For NiSi2 (fluorite), we want the pressure that gives a mean nearest-neighbour distance of 2.272 Å within 0.004 Å. Calculations with r2SCAN in the unnamed code settle this. Only the settings 0, 5, 10, 15 and 20 GPa are available for runs.

The first run, at 0 GPa, gives 2.332 Å. The current result is too high. We know that pressure usually brings the atoms closer together, so we move to 5 GPa, and the value there is 2.310 Å. A straight line through the last two runs reaches the target at about 13.6 GPa. The nearest available setting is 15 GPa, which gives 2.274 Å. That is within the tolerance, which ends the search after three runs.